The question here is which strain along [0001] under uniaxial stress gives InAs (wurtzite) a volume per atom of 28.58 Å³, within 0.02 Å³. It is answered by a series of PET-MAD-S 1.6 calculations in UPET. Calculations are available only at the settings 0, +1, +2 and +3 %.

Starting at +2 %, the calculation produces 28.75 Å³. At this stage the value was too high. It is known that stretching a crystal usually gives it more volume. The search therefore turned to +1 %, and the result was 28.59 Å³. The result falls within the tolerance, which ends the search after two runs.